Elastic constant C12 as a selection criterion within crystals with the spinel structure

We searched 12 crystals with the spinel structure for one with an elastic constant C12 of 119.47 GPa, to within 5.00 GPa. Candidates were calculated one after the other with PET-OMat-S in UPET 0.3.1. Earlier calculations give the mean nearest-neighbour distance of every candidate. These values are collected in the table below.

| candidate | mean nearest-neighbour distance (Å) |
|---|---|
| Rb2WO4 | 2.139 |
| Ni2AgTe4 | 2.629 |
| Pt2SiO4 | 1.854 |
| ZnCr2Te4 | 2.702 |
| MnNi2O4 | 1.963 |
| Al2CdS4 | 2.458 |
| K2WO4 | 2.095 |
| Mn2SiO4 | 1.831 |
| SiSn2O4 | 1.917 |
| Ga2FeO4 | 2.030 |
| AlRu2O4 | 1.898 |
| TiNi2O4 | 1.919 |

In earlier results for crystals with the spinel structure, the mean nearest-neighbour distance and the elastic constant C12 mostly move in opposite directions, so that a larger mean nearest-neighbour distance goes with a lower elastic constant C12. We use this to pick candidates.

The first candidate is SiSn2O4, whose elastic constant C12 comes out as 97.25 GPa. Too low a value calls for a smaller mean nearest-neighbour distance. The next candidate is Mn2SiO4, at 1.831 Å, and it gives 117.07 GPa. This crystal is the one we were looking for, and the search ends here.